At which biaxial strain in the (100) plane does the density of Bi4AsTe4I (C2/m) reach 7.417 g/cm³, within 0.008 g/cm³? I answer this with PBE+D3 calculations in CP2K. Runs are possible at 0, +1, +2 and +3 %, and at no settings outside this list.

I start at 0 %, which gives 7.529 g/cm³. So far the result has been too high. Stretching a crystal usually lowers its density, which is why I chose +2 % for the next run. The result was 7.419 g/cm³. This result is close enough to the target of 7.417 g/cm³, and I end the search after two runs.